This entry determines the biaxial strain in the (001) plane at which Si7Sn9 (Cmm2) attains a volume per atom of 27.978 Å³, within a tolerance of 0.040 Å³. The calculations use MACE-MPA-0 and were run in MACE 0.3.16. It should be understood that results can be obtained solely at -1.6, -0.8, 0, +0.8 and +1.6 %.

The first run, at 0 %, gives 28.163 Å³. The next run uses -1.6 % and gives 27.785 Å³. This setting was chosen because the value so far was too high, and stretching a crystal usually gives it more volume. A straight line through the last two runs reaches the target at about -0.78 %. The nearest available setting is -0.8 %, which gives 27.973 Å³. The result is thus close enough to the target, and the search is complete after three runs.